**Searching crystals of two elements for a wanted density of states near the Fermi level**

Which of 11 crystals of two elements has a density of states near the Fermi level of 1.15 states/eV per atom, within 0.04 states/eV per atom? To answer this, we run optB88-vdW calculations in Quantum ESPRESSO 7.5, one candidate at a time. Before these calculations, we relax the crystal structures with r2SCAN.

We already know the mean atomic mass of all candidates, as the following table shows.

```
candidate    structure  mean atomic mass (u)
TaGe       zinc blende                126.79
Al3Ru2          I4/mmm                 56.62
Hf3Pt            Pm-3n                182.64
Pt2Mo             Immm                162.04
GeSn       zinc blende                 95.67
GePb       zinc blende                139.91
Nb3Pt            Pm-3n                118.45
Ge7C             P-43m                 65.05
MoP2              C2/m                 52.63
CdTe         rock salt                120.00
InSe            I4/mmm                 96.90
```

Among crystals of two elements, a higher mean atomic mass mostly goes with a higher density of states near the Fermi level, according to earlier results. This guides which candidate I pick next.

We start with Pt2Mo, whose density of states near the Fermi level comes out at 0.64 states/eV per atom. This is below the target, so we pick a crystal with a higher mean atomic mass next: Hf3Pt, with a mean atomic mass of 182.64 u. It gives 1.12 states/eV per atom. This matches 1.15 states/eV per atom within the tolerance, so the search ends here after two runs.